# Density of states near the Fermi level of Co3Ni3Cu2 (R-3m) and the pressure required for a given value

Calculations with PBE in VASP 6.6.1 are carried out at several values of the pressure until the density of states near the Fermi level of Co3Ni3Cu2 (R-3m) lies within 0.01 states/eV per atom of 1.20 states/eV per atom. Results can be obtained at 0, 5, 10 and 20 GPa and at no other setting.

Starting at 0 GPa, one obtains 1.33 states/eV per atom. At the extreme setting used first, the value was too high. This leaves only the settings on one side to be tried. The run at 5 GPa gives 1.29 states/eV per atom. Drawing a straight line through the two latest results gives roughly 16.2 GPa. The run is made at 20 GPa, the nearest available, and returns 1.20 states/eV per atom. With 1.20 states/eV per atom at 20 GPa, the result is within tolerance, and the search ends after three runs.

The runs described above are listed below in the order in which they were carried out.

| pressure (GPa) | DOS within 0.2 eV of the Fermi level (states/eV per atom) |
|---|---|
| 0 | 1.33 |
| 5 | 1.29 |
| 20 | 1.20 |